The aim is to find the pressure at which the lattice parameter a of TlCu2Te2 (I4/mmm) reaches 3.99 Å, within 0.01 Å, using PBE calculations in VASP 6.6.1. We can run the calculations at 0, 1, 2 and 3 GPa, and at no other settings.

Starting at 0 GPa, the calculation gives 4.03 Å. At present the value is too high. Physics tells us that pressure usually shortens the lattice parameters, so 2 GPa comes next. Its result is 3.96 Å.

A straight line through the last two runs reaches the target at about 1.1 GPa. The nearest available setting is 1 GPa, which gives 3.99 Å. With this result inside the tolerance, no further runs are needed.